This report tracks a search among 12 films with (110) faces for a work function of 3.040 eV within 0.060 eV, using PBEsol in the unnamed code, one candidate per run. The table lists the mean nearest-neighbour distance of each candidate as obtained in earlier calculations.

```
candidate     crystal structure                     film  mean nearest-neighbour distance (Å)
MgTi(110)             CsCl type                    9.4 Å                                 2.75
AlNiCu2(110)              F-43m                    4.0 Å                                 2.42
ScHfCu2(110)             P4/mmm                    4.5 Å                                 2.57
ThGe2(110)             I4_1/amd                    5.7 Å                                 2.65
Th(110)                     fcc                    8.8 Å                                 3.35
YBi(110)              rock salt                   11.0 Å                                 3.07
WO2(110)               P4_2/mnm                   14.0 Å                                 1.95
RuSi(110)             CsCl type                    6.2 Å                                 2.48
AlFe2Rh(110)                  –   8 Å, Rh at the surface                                 2.52
Pt5Rh(110)               P4/mmm                    3.9 Å                                 2.66
Ga5P3N2(110)                  –   10 Å, N at the surface                                 2.13
Ag8Au(110)                    –  12 Å, Ag at the surface                                 2.85
```

For films with (110) faces, earlier results link a larger mean nearest-neighbour distance mostly to a smaller work function. The next candidate is chosen accordingly.

1. Run 1, WO2(110): 5.205 eV.
2. Too high. We move to a larger mean nearest-neighbour distance and take YBi(110) (3.07 Å), which gives 3.911 eV.
3. Above target. The next candidate, Th(110), has a larger mean nearest-neighbour distance of 3.35 Å and gives 3.013 eV.

The target of 3.040 eV is met, and the search ends with this crystal.